## Determining the strain along [010] under uniaxial stress that yields a target density in Si2Ge9Sn (Cm)

The aim is to determine the strain along [010] under uniaxial stress at which the density of Si2Ge9Sn (Cm) reaches 4.900 g/cm³ to within 0.007 g/cm³. The question is addressed through calculations with r2SCAN in VASP. Runs were possible at 0, +1.5, +3 and +4.5 % only, and the discussion below is confined to these settings.

At +3 %, the initial calculation yields a value of 4.850 g/cm³.

At +1.5 %, the calculation gives 4.896 g/cm³. This setting was selected because the preceding value was too low and because stretching a crystal usually lowers its density.

As this value is within the tolerance of the target, the search is concluded, having required two runs in total.